# The band gap of GaAgO2 (R-3m) as a function of the share of Ga replaced by La

A search was made for the share of Ga replaced by La at which the band gap of GaAgO2 (R-3m) equals 0.518 eV to within 0.100 eV, using LDA as implemented in CP2K. The atomic positions and cell shapes had been optimized beforehand with HSE06. Calculations are available only at 0, 33.3, 66.7 and 100 %, so the search is confined to these settings.

The value obtained at 33.3 %, the starting point, is 0.924 eV. The value is too high, but the direction of the required change is not yet known. A calculation at 0 % gives 0.572 eV. This lies within the tolerance, and the search ended there.